Locating the thickness of a film with (001) faces that yields a desired band gap for CaF2 (Pnma)

We determine the thickness of a film with (001) faces at which CaF2 (Pnma) attains a band gap of 6.87 eV to within 0.04 eV, using PBE in CP2K. Before the calculations, each crystal structure was relaxed with PBEsol. Runs can be carried out only at 3.5, 7, 10.4 and 13.9 Å, with no intermediate settings.

The search begins at 3.5 Å, with a result of 7.51 eV. The opening run at the edge of the range produced a value that is too high. With one side excluded, the search continues at 10.4 Å, which yields 6.65 eV.

As the target falls between the values at 3.5 Å and 10.4 Å, we try 7 Å, which gives 6.88 eV. No further adjustment is required, as this result meets the tolerance.